We want to find, among 13 crystals with the half-Heusler structure, one with a minimum optical phonon frequency of 149 cm⁻¹, give or take 5 cm⁻¹. I calculate the minimum optical phonon frequency with PBEsol in ABINIT for one candidate after the other. For reference, these are the mean nearest-neighbour distances of the candidates, known from earlier calculations:

| candidate | mean nearest-neighbour distance (Å) |
|---|---|
| MgCuSn | 2.67 |
| LiTlGe | 2.78 |
| BaIBr | 3.43 |
| TiCoAs | 2.40 |
| ZrCoAs | 2.50 |
| LiAgSe | 2.65 |
| LiAgS | 2.56 |
| HfNiGe | 2.51 |
| ZrPtGe | 2.66 |
| MgCuBi | 2.74 |
| HfNiSi | 2.48 |
| TiCoBi | 2.58 |
| MgAgSn | 2.79 |

The choice was guided by earlier results for crystals with the half-Heusler structure, where those with a larger mean nearest-neighbour distance mostly had a lower minimum optical phonon frequency.

The first calculation, for TiCoAs, gave 258 cm⁻¹. Since the result is above the target, I moved to a larger mean nearest-neighbour distance and took LiTlGe (2.78 Å), which gave 145 cm⁻¹. Since that is close enough to 149 cm⁻¹, this crystal is the one the search was meant to find, and the search ends after two runs.